For GaInAs2 (Cm), we need the share of In replaced by Al at which its volume per atom comes to 22.9 Å³ within 0.1 Å³. We find it with r2SCAN runs in VASP. Any run has to use one of 0, 33.3, 66.7 and 100 %.

The first run, at 0 %, gives 25.6 Å³.

Because the first run already sat at one end of the range and came out too high, the search can only move to one side. With 33.3 %, the result is 24.6 Å³.

From a straight line through the two latest results, the target should lie near 90 %. The closest setting, 100 %, gives 22.8 Å³.

That is close enough to the target of 22.9 Å³, and the search stops here.